Of 10 films with (001) faces that contain gold, which reaches a surface energy of 0.69 J/m², within 0.01 J/m²? Calculations with EAM in LAMMPS 22 Jul 2025 answer this, one candidate at a time.

Values of the mean nearest-neighbour distance, taken from earlier calculations, are listed for all candidates.

<table>
<tr><th>candidate</th><th>crystal structure</th><th>film</th><th>mean nearest-neighbour distance (Å)</th></tr>
<tr><td>Au4Pd(001)</td><td>C2/m</td><td>12.0 Å</td><td>2.7606</td></tr>
<tr><td>AgAu4(001)</td><td>C2/m</td><td>6.1 Å</td><td>2.7532</td></tr>
<tr><td>Au8Pt(001)</td><td>I4/mmm</td><td>6.1 Å</td><td>2.7569</td></tr>
<tr><td>NiAu(001)</td><td>C2/m</td><td>12.9 Å</td><td>2.5836</td></tr>
<tr><td>AuPd2(001)</td><td>Cmcm</td><td>5.9 Å</td><td>2.7250</td></tr>
<tr><td>AuPd(001)</td><td>P2/m</td><td>4.6 Å</td><td>2.7046</td></tr>
<tr><td>AuPt3(001)</td><td>C2/c</td><td>6.9 Å</td><td>2.7521</td></tr>
<tr><td>Au(001)</td><td>bcc</td><td>5.0 Å</td><td>2.7793</td></tr>
<tr><td>Cu3Au2(001)</td><td>C2/m</td><td>5.6 Å</td><td>2.5299</td></tr>
<tr><td>Ag3Au(001)</td><td>C2/m</td><td>4.9 Å</td><td>2.7464</td></tr>
</table>

Within films with (001) faces that contain gold, earlier results show mean nearest-neighbour distance and surface energy mostly moving in opposite directions, a larger mean nearest-neighbour distance with a lower surface energy. This guides the search.

NiAu(001) is calculated first and gives 1.33 J/m². Too high. Next is a crystal with a larger mean nearest-neighbour distance: Au(001), at 2.7793 Å. It gives 0.69 J/m². This meets the target within the tolerance, so the search ends here with this crystal.